The effective hole mass of 12 crystals that contain molybdenum is calculated one candidate at a time, with PBE in GPAW, until one reaches 1.08 mₑ within 0.02 mₑ. The crystal structures had been relaxed with PBE+D3(BJ) before these calculations. For each candidate, the band gap from earlier calculations is:

| candidate | band gap (eV) |
|---|---|
| WMoS4 (P-6m2) | 0.8 |
| WMo3S8 (P-6m2) | 0.8 |
| MoTeSe (P6_3mc) | 0.6 |
| WMoTeSe3 (Pmc2_1) | 0.7 |
| MoSeS (P-6m2) | 0.7 |
| WMoO4 (Cm) | 0.8 |
| WMo3S8 (Pmm2) | 0.8 |
| Mo2TeSe3 (P3m1) | 0.6 |
| W2MoSe3S3 (Cm) | 0.9 |
| WMoTeSe3 (P2/m) | 0.7 |
| W3MoSe4S4 (Pm) | 0.7 |
| MoSeS (R3m) | 0.7 |

For crystals that contain molybdenum, earlier results link a larger band gap to a smaller effective hole mass in most cases. The choice follows this rule. The search starts with MoSeS (P-6m2), which gives 0.77 mₑ. The value falls short of the target, so the next candidate has a smaller band gap. MoTeSe, at 0.6 eV, gives 1.09 mₑ. This meets the target within the tolerance, so the search ends here with this crystal.